Which of these 10 crystals of space group P3m1 reaches a mean nearest-neighbour distance of 2.4730 Å, to within 0.0100 Å? To find out, we run optB86b-vdW calculations in VASP, one crystal after another. For every candidate the mean atomic mass is known in advance, as shown here.

| candidate | mean atomic mass (u) |
|---|---|
| ZnPbTe2 | 131.94 |
| W2TeSe2S | 114.21 |
| MgZnO2 | 30.42 |
| MgPb5Te3Se3 | 140.00 |
| AlRh | 64.95 |
| AlAgS2 | 49.74 |
| Ge7Sn | 78.39 |
| CuPtIrRu | 137.98 |
| TaWMoP3 | 92.28 |
| TaWTeSe3 | 121.55 |

Among crystals of space group P3m1, a higher mean atomic mass has mostly gone with a larger mean nearest-neighbour distance in earlier results, and the search uses this to choose candidates. Our first calculation is for W2TeSe2S, with a result of 2.5381 Å. Above target. Going to a lower mean atomic mass, we calculate TaWMoP3 (92.28 u) and get 2.4722 Å. This is the crystal we were looking for, and the search ends here.